# Setting the minimum direct gap of SiO2 (P6_222) by biaxial strain in the (0001) plane

This search uses PBEsol in Quantum ESPRESSO to find out at which biaxial strain in the (0001) plane the minimum direct gap of SiO2 (P6_222) comes to 5.704 eV, within 0.008 eV. For this, the options are -3, -2, -1 and 0 %, with nothing outside that list.

Run one is at 0 % and comes out at 5.742 eV. Run one used an extreme setting, and its value was too high. That leaves settings on one side only, and −2 % comes next, giving 5.651 eV. A linear estimate from the last two runs points to about −0.8 %. The closest setting we can use is −1 %, and it gives 5.702 eV. This is close enough to 5.704 eV, and the search ends.